**Search over thickness of a hydrogen-capped film with (111) faces for a target band gap in C (diamond)**

The search described below seeks the thickness of a hydrogen-capped film with (111) faces at which C (diamond) has a band gap of 2.66 eV, within 0.02 eV, with every run done with PBEsol in GPAW. Runs are available at 4.1, 8.2, 12.3 and 16.4 Å and at no other settings, which means the setting in question can only be one of these.

The initial run is made at 12.3 Å and gives 2.72 eV.
This is too high, and since one run alone does not show which way to go, a second run is made at 16.4 Å, giving 2.65 eV.
This satisfies the tolerance, and the search is complete.